The question is which of 13 crystals of space group Cm has a band gap of 1.9 eV, within 0.1 eV. We calculate the band gap one candidate at a time, with r2SCAN in VASP.

The following table lists the formation energy for each candidate, taken from earlier calculations.

| candidate | formation energy (eV/atom) |
|---|---|
| Ge2SnTe3 | -0.1009 |
| AlGaIn4P6 | -0.4369 |
| Si5Ge3SnC3 | 0.2583 |
| Zr2Si2SO7 | -3.0478 |
| In2CdSnAsP3 | -0.2741 |
| Ti4TeSe2S5 | -1.3505 |
| AlGa2Cd3Bi3Te3 | -0.2685 |
| ZrHfN2O | -2.4686 |
| In6PN5 | -0.0731 |
| GeSn4Pb7 | 0.1503 |
| MgZnSi2GeO8 | -2.4716 |
| Ga3As2P | -0.4727 |
| Mg2GePbO4 | -1.8219 |

In earlier results for crystals of space group Cm, the formation energy and the band gap mostly move in opposite directions: a higher formation energy tends to come with a smaller band gap. This informs which candidate we take.

The first candidate is In6PN5, and its band gap comes out as 0.0 eV.

The value falls short, so we go to Ti4TeSe2S5, whose formation energy of -1.3505 eV/atom is lower. We obtain 0.0 eV.

The result falls short of the target. Next comes MgZnSi2GeO8, with a lower formation energy of -2.4716 eV/atom, and it gives 3.1 eV.

Treating the last two results as lying on a straight line, we expect the target near a formation energy of -2.0376 eV/atom. We take Mg2GePbO4, whose formation energy of -1.8219 eV/atom is closest, and get 1.9 eV.

The search is complete after four runs, since this crystal meets the requirement.